### Finding the biaxial strain in the (110) plane that gives VPbO3 (P4mm) a chosen density

For VPbO3 (P4mm), we need the biaxial strain in the (110) plane at which its density comes to 7.50 g/cm³ within 0.02 g/cm³. We find it with PBEsol runs in VASP. Any run has to use one of -0.8, 0, +0.8 and +1.6 %.

We start at 0 % and obtain 7.66 g/cm³. So far the result is too high. Given that stretching a crystal usually lowers its density, +0.8 % is the natural next step, and it gives 7.56 g/cm³. A straight line through the last two runs reaches the target at about +1.28 %. The nearest available setting is +1.6 %, which gives 7.46 g/cm³. Neither +0.8 % nor +1.6 %, which are neighbours among the available settings, gives a result within the tolerance, although 7.50 g/cm³ lies between the two. Of these, +1.6 % is closer, with 7.46 g/cm³. A linear estimate places the target near +1.28 %.